**Minimum direct gap as a selection criterion for films with (100) faces**

This section describes a search among 12 films with (100) faces for one whose minimum direct gap equals 1.27 eV, within 0.10 eV. Each candidate is calculated individually with r2SCAN in VASP 6.6.1. For all candidates, the mean nearest-neighbour distance has already been calculated. The values are collected below.

| candidate | crystal structure | film | mean nearest-neighbour distance (Å) |
|---|---|---|---|
| Al2InSb3(100) | I-4m2 | 11.1 Å | 2.6962 |
| Pb4TeSeS2(100) | C2/m | 7.0 Å | 2.7687 |
| YOF(100) | P4/nmm | 7.6 Å | 2.1911 |
| ZrSe2(100) | Pca2_1 | 6.7 Å | 2.5522 |
| TlS(100) | I4/mcm | 3.8 Å | 2.7286 |
| Zn3TeSeS(100) | Imm2 | 8.1 Å | 2.3862 |
| AlInAsP(100) | Pmn2_1 | 8.2 Å | 2.4114 |
| Al5AsP4(100) | Imm2 | 3.9 Å | 2.2928 |
| SrCaTi2O6(100) | I-42m | 5.4 Å | 1.9546 |
| GeO2(100) | rutile | 8.9 Å | 1.8479 |
| Cs2PdI6(100) | I4/mmm | 8.9 Å | 2.9707 |
| NaNO2(100) | Imm2 | 7.1 Å | 1.5348 |

Among films with (100) faces, a larger mean nearest-neighbour distance has mostly been found together with a smaller minimum direct gap in earlier results, and the search is directed accordingly.

AlInAsP(100) is taken as the first candidate. The calculated minimum direct gap is 1.77 eV.

The value lies above the target. The search therefore moves to ZrSe2(100), whose mean nearest-neighbour distance of 2.5522 Å is larger, and obtains 1.22 eV.

This crystal meets the criterion, and no further candidates need to be examined.